We are looking among 12 point defects in crystals that contain gallium for one with a maximum gap near the Fermi level of 0.533 eV, to within 0.080 eV. Each candidate is calculated separately with LDA in CP2K.

For each candidate, the distance to the site's neighbours is known from earlier calculations and is given in the following table.

| candidate | crystal structure | defect | mean distance to neighbours (Å) |
|---|---|---|---|
| AlGa2N3 | Immm | 6.67% C | 2.07 |
| GaAgTe2 | I-42d | 6.25% As | 2.46 |
| AlGaIn3P5 | Imm2 | 10% Se | 2.61 |
| Al2Ga2SnO8 | C2/m | 6.25% Cl | 2.45 |
| GaAs | zinc blende | In-doped, cell of 54 atoms | 2.56 |
| AlGaO3 | Cm | 25% Sn | 2.14 |
| ScAlGa2N4 | P-42m | Y-doped, cell of 32 atoms | 2.16 |
| GaAlP2 | Pm | 25% Zn | 2.33 |
| Al5GaSb6 | Cm | 5.56% Te | 2.73 |
| Al2GaIn2Sb5 | Cm | 16.7% Hg | 2.75 |
| Ga7As2P5 | R3m | Ge-doped, cell of 42 atoms | 2.38 |
| Al2Ga3As2P3 | R3m | In-doped, cell of 30 atoms | 2.55 |

To pick candidates we lean on earlier results for point defects in crystals that contain gallium: those with a larger distance to the site's neighbours mostly have a smaller maximum gap near the Fermi level.

1. We start with Al2Ga2SnO8 with 6.25% Cl, which gives 2.230 eV.
2. Above target, so we go to Al2GaIn2Sb5 with 16.7% Hg, whose distance to the site's neighbours is larger at 2.75 Å. Result: 0.349 eV.
3. A straight line through the last two results puts the target at a distance to the site's neighbours of about 2.72 Å. Of the candidates left, Al5GaSb6 with 5.56% Te comes nearest (2.73 Å), and it gives 0.927 eV.

No crystal was found in this search. The rule we followed, read together with the values calculated so far, puts the distance to the site's neighbours of the wanted crystal between 2.73 Å and 2.75 Å. We have no untried candidate in that interval, so the search stops. Of everything computed, Al2GaIn2Sb5 with 16.7% Hg came nearest, with 0.349 eV.